**Selection of a crystal with a given minimum direct gap from films with (10-10) faces**

A minimum direct gap of 1.4 eV, to within 0.1 eV, is sought among 11 films with (10-10) faces. One candidate at a time is calculated with PBE in VASP. Values of the mean nearest-neighbour distance are available for all candidates from earlier calculations. They are set out in the following table.

| candidate | crystal structure | film | mean nearest-neighbour distance (Å) |
|---|---|---|---|
| InN(10-10) | wurtzite | 12.4 Å | 2.13 |
| TiTl2As2S6(10-10) | P-3 | 17.2 Å | 2.41 |
| Al3Ga2InSb6(10-10) | P31m | 13.3 Å | 2.69 |
| AlN(10-10) | – | 14 Å, Al at the surface | 1.86 |
| CdS(10-10) | wurtzite | 14.5 Å | 2.52 |
| Pb3Te2Se(10-10) | P-3m1 | 15.8 Å | 3.05 |
| Li3Sc2AlAs3I3(10-10) | P31m | 6.0 Å | 2.62 |
| GaInS3(10-10) | R32 | 7.4 Å | 2.38 |
| CdSe(10-10) | wurtzite | 11.4 Å | 2.63 |
| Al5GaN6(10-10) | P31m | 9.4 Å | 1.86 |
| BeTe(10-10) | wurtzite | 13.8 Å | 2.41 |

For films with (10-10) faces, a smaller minimum direct gap has mostly been found together with a larger mean nearest-neighbour distance in earlier results, and candidates are chosen on this basis.

The first crystal calculated is Al3Ga2InSb6(10-10), with a minimum direct gap of 1.0 eV.

As the value lies below the target, CdS(10-10) is selected, having a smaller mean nearest-neighbour distance of 2.52 Å. It gives 1.4 eV.

The crystal looked for is thus identified, its result matching the target of 1.4 eV.